For Al2O3 (R-3c), the maximum zone-centre phonon frequency without LO shift depends on the pressure. Using PBEsol in VASP 6.6.1, we search for the pressure that gives 771.7 cm⁻¹, within 2.0 cm⁻¹. Consider only 0, 2, 4 and 8 GPa, since runs at any other setting are not possible here.

We begin at 0 GPa and obtain 734.1 cm⁻¹. The first value is too low, and it was obtained at an end of the range. Only one direction is left. Setting 4 GPa gives 753.5 cm⁻¹.

Drawing a straight line through the last two results puts the target near 7.8 GPa. The closest setting available is 8 GPa. It gives 772.3 cm⁻¹. This meets the target of 771.7 cm⁻¹ within the tolerance. The search ends after three runs.

The following table lists each run in turn, from first to last.

```
pressure (GPa)  max. phonon at Γ, no LO shift (cm⁻¹)
0                                              734.1
4                                              753.5
8                                              772.3
```